Question: which of 9 crystals that contain gallium has a minimum direct gap of 2.32 eV, within 0.08 eV? The minimum direct gap is calculated for one candidate at a time with PBEsol in GPAW 26.7.0. Relaxation of the crystal structures had been carried out with PBE beforehand.

Listed below is the mean atomic mass of each candidate, known in advance.

| candidate | mean atomic mass (u) |
|---|---|
| Sc2GaInO6 (P-6m2) | 37.0 |
| Ga2InN3 (Imm2) | 49.4 |
| YAl3Ga2N6 (Cm) | 32.8 |
| LuGa3O6 (R3) | 48.0 |
| AlGaO3 (R-3) | 28.9 |
| Ga4AsP3 (Cm) | 55.8 |
| GaBiO4 (P3_121) | 57.1 |
| GaAlP2 (P3m1) | 39.7 |
| ScGa3O6 (R3) | 35.0 |

Within crystals that contain gallium, the mean atomic mass and the minimum direct gap have tended to move in opposite directions: those with a higher mean atomic mass mostly have a smaller minimum direct gap. This informs the choice.

Run 1: AlGaO3, with 3.82 eV. Next, GaAlP2, picked for its higher mean atomic mass of 39.7 u because the last value was too high. It returns 1.50 eV. Drawing a straight line through the last two points places the target near a mean atomic mass of 35.9 u. ScGa3O6 (35.0 u) is nearest among those left and gives 3.10 eV. On a linear estimate, the target corresponds to a mean atomic mass of about 37.3 u. Running Sc2GaInO6, the closest remaining candidate at 37.0 u, gives 2.35 eV. This is the crystal the search was looking for, so it ends here.